## Setting the volume per atom of IrWO5 (Amm2) through the strain along [010] under uniaxial stress

The volume per atom of IrWO5 (Amm2) is to be brought to 12.91 Å³, within 0.02 Å³. The required strain along [010] under uniaxial stress is found by runs with r2SCAN, done in the unnamed plane-wave code. Only the settings -2, -1, 0, +1 and +2 % are available for runs.

First, +2 % is tried. It gives 13.17 Å³.

The present value is too high. The side to search is set by a known relation: stretching a crystal usually gives it more volume. Accordingly +1 % is used. It yields 13.08 Å³.

By a linear estimate, about -0.9 % is needed. This is rounded to -1 %. There, 12.91 Å³ is obtained.

This lies within the tolerance of the target. The search is finished after three runs.